**A target maximum zone-centre phonon frequency without LO shift among crystals of four elements**

Among 8 crystals of four elements, we look for one with a maximum zone-centre phonon frequency without LO shift of 670.6 cm⁻¹, within 20.0 cm⁻¹. The maximum zone-centre phonon frequency without LO shift is calculated for one candidate at a time with MACE-MPA-0 in MACE. Previous calculations have established the mean nearest-neighbour distance of every candidate. These values are collected in the following table.

| candidate | structure | mean nearest-neighbour distance (Å) |
|---|---|---|
| Al2NiPtRu | I4mm | 2.507 |
| NaLiNb2O6 | R32 | 2.050 |
| TiTaNbIr9 | P4mm | 2.758 |
| ZnCdSn2Sb4 | I-4 | 2.741 |
| GaBSbN | P3m1 | 1.852 |
| CoNiPtSi6 | P3m1 | 2.333 |
| LiCuIr2O6 | R3 | 1.919 |
| KYSn2O6 | I-42m | 2.173 |

The choice of candidates is guided by what earlier results show for crystals of four elements: a larger mean nearest-neighbour distance usually comes with a lower maximum zone-centre phonon frequency without LO shift. The first candidate is Al2NiPtRu, whose maximum zone-centre phonon frequency without LO shift comes out at 333.4 cm⁻¹. Too low, so we move to a smaller mean nearest-neighbour distance. The choice is NaLiNb2O6, whose mean nearest-neighbour distance is 2.050 Å, and its result is 878.7 cm⁻¹. A straight line through the last two results puts the target at a mean nearest-neighbour distance of about 2.224 Å. Of the candidates left, KYSn2O6 comes nearest (2.173 Å), and it gives 703.0 cm⁻¹. The last result lies above the target, which calls for a larger mean nearest-neighbour distance. The candidate CoNiPtSi6, at 2.333 Å, yields 363.4 cm⁻¹. After four runs, the search comes up empty. The results point to a mean nearest-neighbour distance somewhere between 2.173 Å and 2.333 Å for the wanted crystal, but no remaining candidate has one there. The nearest was KYSn2O6, at 703.0 cm⁻¹.